Worked exercise: from a list of 14 crystals of three elements, identify one with a longitudinal speed of sound of 7.166 km/s, give or take 0.200 km/s. The calculations use MACE-MPA-0 in MACE and are done one by one. From earlier calculations, the volume per atom of each candidate is already known, as listed below.

| candidate | volume per atom (Å³) |
|---|---|
| MnAl2Ni3 (I4/mmm) | 12.19 |
| Ni4WMo3 (P-6m2) | 13.34 |
| TaNb3C4 (Imm2) | 11.76 |
| TiWSi4 (P4/nmm) | 13.63 |
| Al2CoPt3 (P4mm) | 14.04 |
| NaGa6Pd (P4/mmm) | 19.90 |
| Zr3CN2 (I4/mmm) | 12.45 |
| FeCoPt2 (I-4m2) | 13.83 |
| FeCoPd (P-3m1) | 13.03 |
| AlIn2As3 (Pm) | 27.38 |
| Ti2Si3C5 (R3m) | 11.66 |
| TiTaSi2 (P2_1/m) | 14.98 |
| Hf3Ti2C5 (Immm) | 11.73 |
| CdGeO3 (R-3c) | 10.76 |

In earlier results for crystals of three elements, those with a larger volume per atom have mostly had a lower longitudinal speed of sound, so we choose candidates with this in mind. Starting with FeCoPt2, the calculation gives 4.710 km/s. To bring the value up, we move to Ti2Si3C5, whose volume per atom of 11.66 Å³ is smaller. Its result is 9.246 km/s. Drawing a straight line through the two most recent results, we expect the target near a volume per atom of 12.66 Å³. The closest remaining candidate is Zr3CN2, at 12.45 Å³, which yields 8.251 km/s. That is too high, so we turn to a crystal with a larger volume per atom: TiWSi4, whose volume per atom is 13.63 Å³. It gives 7.140 km/s. This is the crystal we were looking for, so the search ends here.